Using PET-MAD-S 1.6 in UPET 0.3.1, we look for the biaxial strain in the (001) plane at which Pd3PtSiGe3 (Pm) reaches a mean nearest-neighbour distance of 2.483 Å, allowing 0.001 Å either way. Only a fixed set of settings is available for runs, namely -2, -1, 0, +1 and +2 %.

At 0 %, the first calculation gives 2.478 Å.

The value so far is too low. Since stretching a crystal usually moves its atoms apart, the next setting to try is +1 %, and it gives 2.483 Å.

That lands within the tolerance, so we are done after two runs.